Which of 13 sheets that contain oxygen has an ionisation energy of 4.55 eV, within 0.20 eV? The ionisation energy is calculated with rVV10 in the unnamed code, one candidate at a time.

The band gap of each candidate is known from earlier calculations:

\begin{tabular}{lrr}
\hline
candidate & form & band gap (eV) \\
\hline
CrH2O2 & 2 layers & 0.2 \\
MoO3 & 2 layers & 1.8 \\
MgH2O2 & 4 layers & 3.4 \\
AgNO2 & single layer & 1.2 \\
SnO & 2 layers & 2.1 \\
CoMoTeO6 & single layer & 0.6 \\
Al2Si4O11 & single layer & 4.2 \\
ZnMoO4 & 2 layers & 2.7 \\
AuHO2 & 2 layers & 1.3 \\
CrClO & 3 layers & 0.8 \\
HfW2O8 & 3 layers & 3.7 \\
Tl2O & 2 layers & 0.9 \\
PdPtTe4O10 & 2 layers & 0.5 \\
\hline
\end{tabular}

In earlier results for sheets that contain oxygen, band gaps and ionisation energies mostly rise together: a larger band gap, a higher ionisation energy. The selection follows this trend.

We start with ZnMoO4 and obtain 7.69 eV. Too high, so next comes a crystal with a smaller band gap: CrH2O2, at 0.2 eV. It gives 2.79 eV. A straight line through the last two results puts the target at a band gap of about 1.1 eV. Nearest among the rest is AgNO2 (1.2 eV), which gives 6.50 eV. From the last two results, a linear estimate puts the target near a band gap of 0.7 eV. The next candidate is therefore CoMoTeO6, with 0.6 eV. It gives 6.36 eV. The value exceeds the target, so the next candidate has a smaller band gap. PdPtTe4O10, at 0.5 eV, gives 4.55 eV. That is the crystal sought. Search complete after five runs.